Among 10 films that contain tellurium, the aim is an electron affinity of 4.13 eV within 0.04 eV. Candidates are calculated one after another with LDA in GPAW. With PBE, the crystal structures had been relaxed prior to the calculations reported here.

Listed below is the band gap for each candidate, as found in earlier calculations.

| candidate | crystal structure | film | band gap (eV) |
|---|---|---|---|
| GeTe(001) | Pnma | 6.4 Å | 0.76 |
| Mg4Te3Se(11-20) | P3m1 | 11.3 Å | 2.27 |
| Cd2TeS(11-20) | – | 8 Å, Te at the surface | 1.69 |
| InTe(101) | I4/mcm | 8.3 Å | 0.48 |
| YTeF(100) | P4/nmm | 6.1 Å | 1.24 |
| MgTe(11-20) | wurtzite | 11.5 Å | 2.44 |
| Sr3Cd3Ge3Te8S4(100) | – | 13 Å, S at the surface | 0.72 |
| AgInTe2(11-20) | R3m | 9.3 Å | 0.44 |
| Cd3TeSeS(010) | Cm | 8.8 Å | 1.28 |
| Pb5TeS4(110) | C2/m | 8.2 Å | 1.03 |

Guiding the choice is a trend seen in earlier results for films that contain tellurium: a larger band gap mostly goes with a smaller electron affinity.

First comes Sr3Cd3Ge3Te8S4(100), whose electron affinity comes out as 4.85 eV.

Since the result is too high, the next candidate has a larger band gap. Cd2TeS(11-20), with 1.69 eV, gives 4.16 eV.

The target of 4.13 eV is met within the tolerance by this crystal, and no further candidates are needed.